Dependence of the volume per atom of EuTe (rock salt) on biaxial strain in the (001) plane

At which biaxial strain in the (001) plane does the volume per atom of EuTe (rock salt) equal 34.58 Å³, within 0.10 Å³? PBE calculations in VASP 6.6.1 are used to answer this. Runs are available at -3, -2, -1 and 0 % and at no intermediate or further settings.

Starting at -3 %, the calculated value is 32.69 Å³.

It is known that stretching a crystal usually gives it more volume. With the current value too low, this points to -1 % as the next setting. The run gave 33.95 Å³.

Drawing a straight line through the last two points puts the target near 0.0 %. The run at 0 %, the nearest available setting, gives 34.60 Å³.

The result is within the tolerance, which ends the search. In total, three runs were needed.